This page tracks a search: what biaxial strain in the (001) plane brings the in-plane stress of WMo3 (P2/m) to 7.62 GPa, to within 1.00 GPa? The calculations use EAM in LAMMPS. Only -3, -1.5, +1.5 and +3 % are available as settings for the runs.

We start at -1.5 % and get -7.51 GPa. With the value too low, we turn to +3 %, because more stretching needs more tensile stress. This run gives 13.45 GPa.

From the last two runs, a linear estimate gives about +1.7 %. The nearest setting we can use is +1.5 %, and it gives 7.00 GPa. That is within the tolerance, so no further runs are needed.